The task is to find the pressure at which the volume per atom of TiSiO4 (P-3m1) reaches 19.5 Å³, within 0.1 Å³. This is determined by calculations with PBE in Quantum ESPRESSO. Only the settings 0, 2, 4, 6 and 8 GPa can be run.

A first calculation at 8 GPa yields 19.3 Å³. The last value is too low. Because pressure lowers the volume per atom, the search moves to 6 GPa. The result there is 19.6 Å³. The result is within the tolerance, so no further runs are needed. Total: two runs.